Of 12 crystals that contain silicon, which reaches a formation energy of 0.227 eV/atom (tolerance 0.030 eV/atom)? Each candidate is calculated in turn with PBE in SIESTA. Known volume per atom per candidate, taken from previous calculations:

| candidate | volume per atom (Å³) |
|---|---|
| Hf2TaVSi4 (Pmmm) | 16.1 |
| Ni3PtSi2Ge2 (Pm) | 13.9 |
| CoNi4Si10 (R-3m) | 13.4 |
| Si5GeP8 (Pm) | 20.8 |
| Si9Ge2Sn3 (R3m) | 24.3 |
| Si5Ge4SnC2 (Cm) | 18.9 |
| Si5Sn3 (Cm) | 26.1 |
| Lu2Si2O7 (C2/m) | 12.9 |
| BaNaLi4Si2 (Pmm2) | 23.0 |
| NiPd2PtSiGe3 (Pm) | 15.8 |
| VCoSi (half-Heusler) | 13.3 |
| TiWSi2 (Pmm2) | 14.8 |

Among crystals that contain silicon, those with a larger volume per atom have mostly had a higher formation energy in earlier results. The choice follows this trend.

First candidate: BaNaLi4Si2, with a formation energy of −0.191 eV/atom.

Since the value is below the target, Si9Ge2Sn3 follows, with its larger volume per atom of 24.3 Å³. It gives 0.131 eV/atom.

The last two results, joined by a straight line, place the target near a volume per atom of 24.7 Å³. Of the remaining candidates, Si5Sn3 (26.1 Å³) is closest. Result 0.217 eV/atom.

This crystal is the one sought. Search complete.